# Among crystals that contain iridium: a crystal with a target density

The search is among 10 crystals that contain iridium. The target is a density of 6.80 g/cm³, within 0.30 g/cm³. Calculations are made singly, with PBEsol in GPAW.

The table below gives the known mean atomic mass of every candidate.

```json
[
  {"candidate": "Ti3Ir3SiGe2 (P3)", "mean atomic mass (u)": 99},
  {"candidate": "LiIr (WC type)", "mean atomic mass (u)": 100},
  {"candidate": "Ag2AuIr (Pmm2)", "mean atomic mass (u)": 151},
  {"candidate": "Ni3IrSi3Ge (Pm)", "mean atomic mass (u)": 66},
  {"candidate": "CuIr (R-3m)", "mean atomic mass (u)": 128},
  {"candidate": "Al4CoNi2Ir (Pmmm)", "mean atomic mass (u)": 60},
  {"candidate": "Fe2CoIr (Cmmm)", "mean atomic mass (u)": 91},
  {"candidate": "CoIrRuSi6 (I4mm)", "mean atomic mass (u)": 58},
  {"candidate": "TaRhIr2 (P4/mmm)", "mean atomic mass (u)": 167},
  {"candidate": "NbIr (Pmma)", "mean atomic mass (u)": 143}
]
```

The choice is guided by earlier results for crystals that contain iridium. In these, a higher mean atomic mass mostly went with a higher density.

1. The first candidate is Al4CoNi2Ir. Its density comes out as 8.14 g/cm³.
2. The result is too high. A lower mean atomic mass is therefore sought. CoIrRuSi6 is chosen (58 u), and it gives 6.76 g/cm³.

This crystal meets the requirement. The search is finished after two runs.